Screening crystals of space group P6/mmm for a wanted value of the density

Target: a density of 5.1 g/cm³, within 0.2 g/cm³, among 12 crystals of space group P6/mmm. Method: PBE in VASP 6.6.1, one candidate per run.

For every candidate, the mean atomic mass is known in advance:

| candidate | mean atomic mass (u) |
|---|---|
| RbMg | 54.89 |
| Si3Bi | 73.31 |
| Mg3ZrN2 | 32.03 |
| CaZr2N3 | 44.09 |
| Cu4Mo | 70.03 |
| Os2Ge | 151.03 |
| BP2 | 24.25 |
| HfH | 89.75 |
| Mg2Cd3Te | 85.57 |
| SrHfSb2 | 127.41 |
| SrZr2O3 | 53.01 |
| Sc3B2N | 28.42 |

Among crystals of space group P6/mmm, a higher mean atomic mass has mostly gone together with a higher density in earlier results. The search uses this as a guide.

1. Candidate 1 is BP2, giving 3.4 g/cm³.
2. Since the value is too low, the next crystal should have a higher mean atomic mass. The choice is CaZr2N3, at 44.09 u, and it yields 5.1 g/cm³.

This crystal is the one that was looked for, so the search ends here.